**Which pressure gives GeSnO3 (Amm2) the minimum direct gap we want?**

Using AM05 in SIESTA, I look for the pressure at which the minimum direct gap of GeSnO3 (Amm2) equals 2.028 eV, within 0.040 eV. For this exercise, runs are possible at 0, 2.5, 5 and 7.5 GPa only.

I begin with 2.5 GPa, which yields 2.289 eV.
Since the result is too high and one run shows no direction, I add a run at 0 GPa. It gives 2.016 eV.
The result lies within the tolerance, so I am done after two runs.
Exactly 2.028 eV would lie at about 0.11 GPa, interpolating between the runs.